Finding the biaxial strain in the (0001) plane that gives HgTe (P3_221) a chosen minimum direct gap

The question here is at which biaxial strain in the (0001) plane the minimum direct gap of HgTe (P3_221) reaches 0.75 eV, within 0.01 eV. We answer it with PBE calculations in the unnamed plane-wave code. The choice is limited to -2, -1, 0, +1 and +2 %. Runs at other settings are not possible.

The search begins at +2 %, with a result of 0.93 eV. Because the first run already sat at the end of the range and came out too high, every remaining setting lies on one side of it. We therefore continued with +1 % and obtained 0.89 eV. The last two points, joined by a straight line, suggest about -2.5 %. We take the nearest available setting, -2 %, which gives 0.75 eV. The result lies within the tolerance, which completes the search after three runs.